Using r2SCAN+D3(BJ) in VASP, the density of MgSn5O6 (Pm) is calculated at several values of the pressure until it comes to 6.40 g/cm³, within 0.05 g/cm³. The available settings are 0, 2.5, 5 and 7.5 GPa. Runs at other values are not possible.

We start at 2.5 GPa and obtain 5.85 g/cm³. Current value: too low. Because pressure raises the density, the search moves toward 7.5 GPa. Result: 6.40 g/cm³. The result falls within the tolerance. No further runs are needed.